At what pressure does the volume per atom of GaAuSe2 (P3m1) reach 25.193 Å³, within 0.080 Å³? We answer this with PBE calculations in VASP. The calculations can be done at 0, 1, 2 and 3 GPa. No other settings are available.

The first try is at 0 GPa, and it gives 26.821 Å³. The last value was too high. Since pressure lowers the volume per atom, the right move is toward 1 GPa. The result there is 26.156 Å³. Draw a straight line through the last two results. It hits the target near 2.4 GPa. We run at 2 GPa, the closest setting we have, and get 25.662 Å³. A straight line through the last two points meets the target at roughly 2.9 GPa. So we try 3 GPa next. The result is 25.233 Å³. Good, that is within the tolerance. No more runs are needed.